## Search for the pressure at which NaHg (Cmcm) reaches a given density

At which pressure does the density of NaHg (Cmcm) reach 8.718 g/cm³, within 0.060 g/cm³? Calculations with PBEsol in Quantum ESPRESSO answer this. Runs are possible only at 0, 1, 2, 3 and 4 GPa.

Run 1 at 0 GPa: 7.532 g/cm³. So far the value is too low. Given that pressure raises the density, 2 GPa is run next and produces 8.276 g/cm³. The last two runs give a linear estimate of about 3.2 GPa, so the next run is at 3 GPa, the nearest available setting. It gives 8.506 g/cm³. Drawing a straight line through the last two runs puts the target at about 3.9 GPa. The run at 4 GPa, nearest to it, gives 8.717 g/cm³. This is within the tolerance, so the search ends.